We wish to determine the strain along [100] under uniaxial stress for which BaZn2As2 (Pnma) has a mean nearest-neighbour distance of 2.6102 Å, allowing a tolerance of 0.0007 Å. Each trial is a calculation with PET-OMAD-S+D3(BJ), carried out in UPET 0.3.1. Calculations are available only at the following settings: -3, -1.5, 0, +1.5 and +3 %.

We begin at 0 %, which yields 2.6071 Å.

As the value found so far is too low and stretching a crystal usually moves its atoms apart, the search continues with +1.5 %. The result at this setting is 2.6101 Å. This value is close enough to 2.6102 Å, and the search is complete after two runs.